**What biaxial strain in the (001) plane brings Ba2ScNbO6 (P4/mmm) to the wanted in-plane stress**

At which biaxial strain in the (001) plane does the in-plane stress of Ba2ScNbO6 (P4/mmm) reach 4.625 GPa, within 0.500 GPa? Calculations with PBE in CP2K answer this. Only the settings -1.6, -0.8, +0.8 and +1.6 % are available for the runs, so the answer has to be one of these.

We start at -1.6 %. The result is -5.419 GPa. The value so far is too low. Since more stretching needs more tensile stress, the next setting to try is -0.8 %, which gives -2.596 GPa.

The linear estimate from the last two runs is about +1.25 %. The closest setting we can use is +1.6 %, and there the result is 4.581 GPa. No more runs are needed, since this result is within the tolerance of the target.